Which of 12 crystals that contain vanadium has a formation energy of -1.194 eV/atom, within 0.100 eV/atom? We calculate the formation energy one candidate at a time with PBEsol in GPAW.

The table below gives the known mean atomic mass of every candidate.

```
candidate          mean atomic mass (u)
V3Mn3SnPb (P-6m2)                    80
VAuGeC (R3m)                         83
VWC2 (P3m1)                          65
VCu3O4 (I-42m)                       38
ZrHfV2Si4 (Pmmm)                     60
VGe2 (P6_422)                        65
VCuTeO (P4/nmm)                      65
Y2VAsO8 (I-4m2)                      36
LiVCu2S4 (P-42m)                     39
YVO3 (Imma)                          38
VPd2Pt2Ge (Pmmm)                    121
VTeO (Cmmm)                          65
```

We choose candidates with one rule in mind: in earlier results for crystals that contain vanadium, those with a higher mean atomic mass mostly had a higher formation energy. Candidate one: ZrHfV2Si4. Result: -0.409 eV/atom. The last value is too high. A lower mean atomic mass points to LiVCu2S4, at 39 u, which gives -0.785 eV/atom. The value is above the target. A lower mean atomic mass is therefore sought, and Y2VAsO8 (36 u) is calculated next, giving -2.746 eV/atom. Because the result is too low, VCu3O4 is calculated next. Its mean atomic mass of 38 u is higher, and it yields -1.172 eV/atom. The result is close enough to -1.194 eV/atom, so we have found the crystal we were after.